BaMn2Bi2 (I4/mmm): finding the biaxial strain in the (100) plane that gives the wanted volume per atom

This entry records a search over biaxial strain in the (100) plane for BaMn2Bi2 (I4/mmm). The target is a volume per atom of 28.2 Å³, within 0.1 Å³, and each run is a PBEsol calculation in the unnamed plane-wave code. The available runs cover 0, +1.2, +2.4 and +3.6 % and nothing in between.

At 0 % the result is 27.3 Å³. At this point the value was too low, and it is known that stretching a crystal usually gives it more volume. Following that, I tried +1.2 %, which gave 27.7 Å³.

A straight line through the last two runs reaches the target at about +2.7 %. The nearest setting available is +2.4 %, which gives 28.1 Å³. This result meets the target within the tolerance, and three runs were enough.

I list the runs below in the same order as I carried them out.

```
strain (%)  volume per atom (Å³)
0                           27.3
1.2                         27.7
2.4                         28.1
```